### Search over pressure for a prescribed density of SiPbP2 (R3m)

Objective: find the pressure at which the density of SiPbP2 (R3m) reaches 4.67 g/cm³ within 0.02 g/cm³. Each run is a rev-vdW-DF2 calculation in Quantum ESPRESSO. Runs are available only at the following settings: 0, 1, 2 and 3 GPa.

Starting at 1 GPa, the result is 4.86 g/cm³. As pressure raises the density, a value that is too high indicates on which side to continue. The next run uses 0 GPa and yields 4.68 g/cm³. This meets the target within the tolerance, which concludes the search.